**Matching a target effective electron mass within crystals that contain silicon**

This entry records a search among 8 crystals that contain silicon for an effective electron mass of 0.387 mₑ, within 0.010 mₑ. I run PBEsol+D3 in SIESTA 5.4.2 for one candidate at a time. The crystal structures were relaxed beforehand with r2SCAN, not with the method used here. Below is the minimum direct gap of each candidate, taken from earlier calculations.

\begin{tabular}{lr}
\hline
candidate & minimum direct gap (eV) \\
\hline
Sr3Si2As4 (C2/c) & 0.97 \\
InSiCN (P3m1) & 1.63 \\
Si3GeO8 (C2) & 4.86 \\
SnSiO4 (P2) & 2.12 \\
Sr3Si2P4 (C2/c) & 1.06 \\
SiCO4 (I4\_1md) & 4.84 \\
Al2SiO5 (P-1) & 5.75 \\
SiGe2SnO8 (C2/m) & 1.71 \\
\hline
\end{tabular}

In earlier results for crystals that contain silicon, the minimum direct gap and the effective electron mass mostly rise together, with a larger minimum direct gap usually meaning a larger effective electron mass. This guides my choice.

My first calculation is for Al2SiO5. The result is 0.406 mₑ.

The result is too high. Next is Si3GeO8, whose minimum direct gap is smaller at 4.86 eV, and it gives 0.684 mₑ.

Against the rule of thumb, Si3GeO8 takes the value further from the target. So the minimum direct gap is not the only factor, and the search continues. To bring the value down I go to a smaller minimum direct gap: Sr3Si2As4 at 0.97 eV gives 0.390 mₑ.

This is the crystal I was looking for.